For Si5SnN8 (Pm), we search for the share of Si replaced by Ge that gives a density of 3.95 g/cm³, with a tolerance of 0.08 g/cm³. The calculations use HSEsol+SOC in the unnamed code. Calculations are limited to this set: 0, 40, 60, 80 and 100 %.

At 60 %, our first calculation gives 4.96 g/cm³. We are above the target and do not yet know which way to go, so we also run at 0 %. That gives 3.96 g/cm³. That falls within the tolerance, so the search is finished.